**Finding the share of Sc replaced by In that gives ScN (rock salt) a chosen volume per atom**

Here we search for the share of Sc replaced by In that brings the volume per atom of ScN (rock salt) to 12.6 Å³, to within 0.1 Å³. Each trial is a calculation with PBEsol in VASP. Only 0, 33.3, 66.7 and 100 % are available as settings for the runs, and any answer must be chosen from among them.

Our first calculation, at 66.7 %, yields 12.2 Å³. That lies below the target, and one run alone cannot tell us the direction. A second run at 33.3 % gives 11.7 Å³. From a linear estimate based on the latest two runs, the target should be reached at about 93 %. We choose 100 % as the nearest setting and obtain 12.6 Å³. This is close enough to 12.6 Å³ to count as a match, so no further runs are needed. In total we made three runs.